Which biaxial strain in the (0001) plane gives YCr2BiO6 (R3) a volume per atom of 12.75 Å³, within 0.01 Å³? To find out, we ran PBE calculations in GPAW at several settings. Only the settings 0, +1.2, +2.4 and +3.6 % were available for the runs.

A first calculation at 0 % gives a value of 12.65 Å³.

Because stretching a crystal usually gives it more volume, a result that is too low tells us which side of the range to try next. We therefore choose +1.2 % and obtain 12.75 Å³.

The result is close enough to the target of 12.75 Å³, and the search stops after two runs.